Finding the right number of layers for the minimum direct gap of CuCl (P4_2/ncm)

The question was at which number of layers the minimum direct gap of CuCl (P4_2/ncm) reaches 2.5 eV, to within 0.1 eV. I've tried to answer it with LDA calculations in PySCF. I should mention that the crystal structures were relaxed beforehand with PBE+D3(BJ), not with the method used here. The calculations can only be run at 1, 2, 3 and 4 layers.

At 3 layers, the starting point, the result was 2.2 eV. That is below the target. To see which way the value moves, a second run was needed, and at 1 layer it gave 2.5 eV. That falls within the tolerance, so no further runs were needed.